**Tuning the longitudinal speed of sound of ZnSe (zinc blende) by share of Se replaced by Te**

Problem: for ZnSe (zinc blende), which share of Se replaced by Te brings the longitudinal speed of sound to 3.984 km/s within 0.030 km/s? Each trial is a PBEsol calculation in VASP 6.6.1. Runs are possible only at 0, 25, 50, 75 and 100 %.

A first run at 25 % yields 4.222 km/s.

Too high. A single run does not tell the direction, so we try 0 % as well and get 4.414 km/s.

The last two runs, joined by a straight line, meet the target at about 56 %. At 50 %, the nearest setting, the result is 3.998 km/s.

This is within the tolerance, and the search stops here, after three runs.